# Data on HgSe (zinc blende): thickness of a film with (110) faces and the resulting band gap

Runs with PBEsol+D3 in PySCF 2.15.1 are used to find the thickness of a film with (110) faces at which HgSe (zinc blende) has a band gap of 1.3 eV, to within 0.1 eV. The structures used had previously been relaxed with r2SCAN. Calculations are available only at the following settings: 4.3, 6.5, 8.7 and 10.9 Å.

A first calculation at 8.7 Å gives 0.7 eV.

This is too low, and one run does not show which way to move, so a second run is made at 4.3 Å. It gives 1.3 eV.

The result agrees with the target of 1.3 eV within the tolerance, so the search stops here.